**Adjustment of thickness of a film with (10-10) faces to reach the required mean nearest-neighbour distance of PdSb (NiAs type)**

Target: a mean nearest-neighbour distance of 2.7342 Å for PdSb (NiAs type), tolerance 0.0020 Å. Variable: thickness of a film with (10-10) faces. Calculations: PBE in VASP. Only the settings 3.6, 7.2, 10.7 and 14.3 Å can be run.

At 7.2 Å, the first result is 2.7053 Å. The result is below the target. A second run at 10.7 Å is needed to see which way to go, and it gives 2.7201 Å. Correct direction, insufficient step. Next: 14.3 Å. Result: 2.7353 Å. This is within tolerance of the target, and the search ends.